Using VASP with PBE+D3(BJ), the search determines the biaxial strain in the (0001) plane at which the minimum direct gap of WMo3S8 (P-6m2) equals 1.70 eV, within a tolerance of 0.01 eV. Calculations are limited to a fixed set of settings, namely -1, -0.5, 0, +0.5 and +1 %.

A first calculation at 0 % yields 1.58 eV. The value lies below the target. Since one run alone does not reveal the direction, a second run is made at −1 %, which gives 1.70 eV. This result lies within the tolerance around the target of 1.70 eV, so the search stops here after two runs.